The aim is to find the biaxial strain in its plane at which Sn2CO2 (single layer) attains a film height of 4.2 Å, to within 0.1 Å. Calculations with WC in SIESTA provide the answer. We restrict the runs to 0, +1.5, +3 and +6 %, and no intermediate settings are computed.

Starting at 0 %, we find 4.6 Å. With the first run at the edge of the range and its value too high, every remaining candidate lies on one side. The search turns to +1.5 % and obtains 4.5 Å. Drawing a straight line through the two latest results puts the target near +6.0 %. At +6 %, the closest setting on offer, the result is 4.2 Å. This meets the target of 4.2 Å within the tolerance, so no further runs are needed.